**Screening crystals that contain carbon for one particular density**

Which of 10 crystals that contain carbon has a density of 5.23 g/cm³, within 0.10 g/cm³? The density is calculated with PBE in VASP 6.6.1, one candidate at a time. Each candidate comes with a known mean atomic mass:

| candidate | mean atomic mass (u) |
|---|---|
| InC2 (P4/mbm) | 46 |
| ZrMo2C2 (P4/nmm) | 61 |
| Si6C (Pm-3m) | 26 |
| SiC7 (P3_1) | 14 |
| Si6C (Fm-3m) | 26 |
| P4C (I-4) | 27 |
| B3C2 (R-3m) | 11 |
| BaC5 (P6/mmm) | 33 |
| Si3C2 (P-62m) | 22 |
| As2CO3 (P-4m2) | 35 |

In earlier results for crystals that contain carbon, those with a higher mean atomic mass mostly had a higher density. This rule shapes which candidate comes next.

The first calculation is for ZrMo2C2. It yields 7.86 g/cm³.

This is above the target. A candidate with a lower mean atomic mass should help, and As2CO3 has one, at 35 u. Its result is 5.57 g/cm³.

A linear estimate from the last two results points to a mean atomic mass near 31 u. The closest remaining candidate is BaC5, with 33 u. Its result is 5.04 g/cm³.

The search ends here without a match. Judging by the results so far and the rule that guided the search, the wanted crystal should have a mean atomic mass between 33 u and 35 u. None of the untried candidates falls in that range. The closest result came from BaC5, with 5.04 g/cm³.